Using PBE in GPAW, we look for the pressure that brings the lattice parameter b of Zr3TiS8 (Amm2) to 8.686 Å, within 0.007 Å. Keep in mind, though, that runs are possible at 0, 1.5, 3 and 4.5 GPa and nowhere in between.

The first run is at 3 GPa, and it comes out at 8.726 Å. What we have so far is too high. Physics helps here: pressure usually shortens the lattice parameters. Following that, the next setting is 4.5 GPa, and it gives 8.686 Å. That is close enough, and with two runs made the search is finished.